# Finding the biaxial strain in the (001) plane that gives SiGe5N8 (Pm) a chosen band gap

This search concerns SiGe5N8 (Pm). We want its band gap to come to 3.23 eV, within 0.03 eV, by choosing the biaxial strain in the (001) plane. Each setting is calculated with HSE06@PBE in GPAW 26.7.0. The atomic positions and cells had already been relaxed with PBE. The runs are limited to 0, +1, +2 and +3 %.

A first run at 0 % gives 3.58 eV.
The first run sits at one end of the available settings. Its value is too high. Settings on one side remain to be tried. Next comes +2 %, with a result of 3.23 eV.
This value is close enough to the target. No further runs are needed.